For CdCu2SnSe4 (I-42m), the question is which biaxial strain in the (001) plane brings the volume per atom to 24.229 Å³, within 0.010 Å³. Runs with PBEsol in VASP 6.6.1 settle it. For this question the available settings are -0.5, 0, +0.5 and +1 %, and the answer must be drawn from among them.

The search starts at 0 %, where the calculation gives 24.080 Å³. The value so far is too low. Since stretching a crystal usually gives it more volume, the next setting lies on the side that corrects this, and it is +0.5 %. It gives 24.156 Å³. The last two runs, joined by a straight line, point to roughly +0.98 %. At +1 %, the nearest available setting, the result is 24.231 Å³. The result meets the target of 24.229 Å³ within the tolerance, which ends the search after three runs.

All runs discussed so far are collected in the following table, in the order in which they were carried out.

```
strain (%)	volume per atom (Å³)
0	24.080
0.5	24.156
1	24.231
```